The aim is the pressure giving Zn6WO8 (Fm-3m) a density of 7.865 g/cm³, within 0.020 g/cm³, found by LDA calculations in the unnamed code. The runs are restricted to 0, 2, 4, 6 and 8 GPa.

Initially, at 2 GPa, the value is 7.580 g/cm³. With the current value too low, the search moves to 6 GPa, because pressure raises the density. This setting gives 7.779 g/cm³. A linear estimate places the target at about 7.7 GPa. The run at the nearest setting, 8 GPa, yields 7.873 g/cm³. The target is reached at 8 GPa, with 7.873 g/cm³, after three runs.